## Reaching a set mean nearest-neighbour distance in Pt2Ge (P6_3/mmc) by changing the pressure

Target: a mean nearest-neighbour distance of 2.5598 Å for Pt2Ge (P6_3/mmc), with a tolerance of 0.0020 Å. We vary the pressure and calculate each case with PET-OMAD-S in UPET 0.3.1. The available runs are at 0, 5, 10 and 15 GPa only.

Run one, at 0 GPa: 2.5782 Å. The current value is too high, and pressure usually brings the atoms closer together. So the next run uses 10 GPa. The result is 2.5604 Å. This is close enough to 2.5598 Å, within the tolerance. The search ends after two runs.